# Tuning the density of ZnAg2SnS4 (I-42m) by biaxial strain in the (110) plane

Aim: find the biaxial strain in the (110) plane at which ZnAg2SnS4 (I-42m) has a density of 4.866 g/cm³, within 0.008 g/cm³. The runs use PBEsol in ABINIT 10.8.3. We can run at -1.5, -0.75, 0, +0.75 and +1.5 % and at no other settings.

Starting at +0.75 %, the result is 4.886 g/cm³. Current result too high. Physically, stretching a crystal usually lowers its density. That points towards +1.5 %, which returns 4.848 g/cm³. Search ends without a match. The target of 4.866 g/cm³ falls between the results for +0.75 % and +1.5 %, adjacent settings, and both miss by more than the tolerance. Best available: +1.5 %, giving 4.848 g/cm³. Linear interpolation puts the target at roughly +1.14 %.